**Strain along [001] under uniaxial stress as a means to set the mean nearest-neighbour distance of Ca2AgSn (Amm2)**

The target is a mean nearest-neighbour distance of 3.0413 Å ± 0.0010 Å for Ca2AgSn (Amm2). The required strain along [001] under uniaxial stress is found from PET-OMAD-S runs in UPET 0.3.1. The accessible settings are restricted to -2.4, -1.6, -0.8 and 0 %.

A first calculation at -0.8 % yields 3.0586 Å. The result so far is too high. Given that stretching a crystal usually moves its atoms apart, -1.6 % is run next and yields 3.0522 Å. Linear estimation puts the target at about -2.96 %. The nearest setting available is -2.4 %, giving 3.0415 Å. The result lies within tolerance, so the search stops after three runs.

The table below lists every run in chronological order.

```
strain (%)  mean nearest-neighbour distance (Å)
-0.8                                     3.0586
-1.6                                     3.0522
-2.4                                     3.0415
```